The target is a shear modulus of 46.1 GPa, with a tolerance of 5.0 GPa, among 11 crystals of four elements. Each candidate is calculated separately with PBEsol in VASP.

Earlier calculations give the mean nearest-neighbour distance for every candidate, listed below.

```json
[
  {"candidate": "AlGa2InAs4", "structure": "I-42m", "mean nearest-neighbour distance (Å)": 2.48},
  {"candidate": "ZrSi2GeO8", "structure": "P2/m", "mean nearest-neighbour distance (Å)": 1.83},
  {"candidate": "SrZnAsF", "structure": "P4/nmm", "mean nearest-neighbour distance (Å)": 2.51},
  {"candidate": "Ba4Sr2H3N3", "structure": "C2/m", "mean nearest-neighbour distance (Å)": 2.65},
  {"candidate": "Al2BSbAs2", "structure": "Imm2", "mean nearest-neighbour distance (Å)": 2.25},
  {"candidate": "YScAl2O6", "structure": "P4/mmm", "mean nearest-neighbour distance (Å)": 1.97},
  {"candidate": "Nb2GaInO8", "structure": "P2", "mean nearest-neighbour distance (Å)": 1.93},
  {"candidate": "Al3Ga2As3P2", "structure": "Cm", "mean nearest-neighbour distance (Å)": 2.39},
  {"candidate": "Al4Bi2SbAs", "structure": "P-42m", "mean nearest-neighbour distance (Å)": 2.59},
  {"candidate": "K3Mo2IO7", "structure": "P6_3/mmc", "mean nearest-neighbour distance (Å)": 2.14},
  {"candidate": "AgBiTeO", "structure": "P4/nmm", "mean nearest-neighbour distance (Å)": 2.61}
]
```

In earlier results for crystals of four elements, the mean nearest-neighbour distance and the shear modulus mostly move in opposite directions. A larger mean nearest-neighbour distance therefore points to a lower shear modulus, and that guides the choice. For Al4Bi2SbAs, the first candidate, the result is 27.4 GPa. To bring the value up, the next candidate has a smaller mean nearest-neighbour distance: AlGa2InAs4 (2.48 Å). The result is 37.1 GPa. A linear estimate from the last two points places the target near a mean nearest-neighbour distance of 2.38 Å. The nearest candidate left is Al3Ga2As3P2 (2.39 Å), which gives 43.8 GPa. That is within the tolerance, so this crystal is the one being looked for.